Tuning the minimum direct gap of Ca2ZrSnS6 (P2_1/c) by biaxial strain in the (001) plane

Here we look for the biaxial strain in the (001) plane at which the minimum direct gap of Ca2ZrSnS6 (P2_1/c) equals 0.76 eV, within 0.01 eV, based on PBEsol calculations in CP2K 2026.2. Each crystal structure had first been relaxed with r2SCAN, and these calculations build on that. Runs are available only at the following settings: -0.8, 0, +0.8 and +1.6 %.

The first run, at 0 %, gives 0.69 eV. The value is below the target, and a single run cannot tell the direction. A second run at −0.8 % gives 0.76 eV. The result lies within the tolerance, and the search is finished.